### The band gap across crystals that contain beryllium and a match to the target

Here is how I searched 11 crystals that contain beryllium for a band gap of 3.26 eV, to within 0.10 eV. Each candidate was calculated separately with r2SCAN in GPAW 26.7.0. The crystal structures I started from were relaxed with PBEsol. The mean atomic mass is already known for every candidate, and I list it below.

```
candidate,structure,mean atomic mass (u)
BeAu2,I4/mmm,134.32
LiBeN,P2_1/c,9.99
BeCdSeS,Pmm2,58.11
MnBe3Au3Hg,R3,109.18
RbBe2BO3F2,R32,22.26
Zn3BeS4,P3m1,41.67
BeCo2Si,Heusler,38.74
Zn3BeTe4,P3m1,89.44
Be3HgTe4,P-43m,92.25
ZnBeTeSe,P3m1,70.24
Zn3BeSe4,P3m1,65.13
```

From what we already know about crystals that contain beryllium, a smaller band gap usually comes with a higher mean atomic mass. That guided the next pick.

I started with ZnBeTeSe, whose band gap came out at 1.74 eV.

That was too low. I tried Zn3BeS4 next, with a mean atomic mass of 41.67 u, which is lower, and found 3.29 eV.

So this is the crystal I was looking for, and I stopped after two runs.